# Setting biaxial strain in its plane to obtain a target band gap for WS2 (single layer)

This search looked for the biaxial strain in its plane that brought the band gap of WS2 (single layer) to 1.72 eV, with a tolerance of 0.03 eV, using LDA in Quantum ESPRESSO. Only the settings 0, +0.75, +1.5 and +3 % were available for the runs.

The search began at 0 %, which gave 2.00 eV.

A value that was too high came from the first run, which had used the setting at the end of the range. The search therefore continued with +1.5 % on the only side left, and this run gave 1.73 eV.

With the result within the tolerance around the target of 1.72 eV, the search was complete after two runs.